Strain normal to the plane of Si11Sn (C222) as a function of biaxial strain in the (001) plane

Target: a strain normal to the plane of -0.888 % ± 0.100 % for Si11Sn (C222), by adjusting the biaxial strain in the (001) plane. Calculations: PET-MAD-S 1.6, UPET 0.3.1. Only the settings -1.5, -0.75, +0.75 and +1.5 % are available for runs.

Starting at +0.75 %, the result is -0.569 %.

So far the result is too high. It is known that a crystal that is stretched in a plane usually gets thinner across it, so +1.5 % is the next setting to try. It gives -1.077 %. The search ends without a match. The target of -0.888 % falls between the results of the neighbouring settings +0.75 % and +1.5 %, and both miss it by more than the tolerance. +1.5 % comes closest, at -1.077 %. Linear interpolation puts the target near +1.22 %.